**Adjusting the volume per atom of HfWSiC (R3m) by varying the pressure**

To determine the pressure at which HfWSiC (R3m) attains a volume per atom of 12.9 Å³, within 0.1 Å³, a series of PBEsol calculations was carried out in VASP. Only the settings 0, 5, 10 and 20 GPa can be examined, as the runs are restricted to these values.

The search begins at 10 GPa, where the value is 13.4 Å³. Because pressure lowers the volume per atom, a result that is too high points to the side of the range where 20 GPa lies, and the run at that setting gave 12.9 Å³. This is close enough to the target of 12.9 Å³, and the search ended after two runs.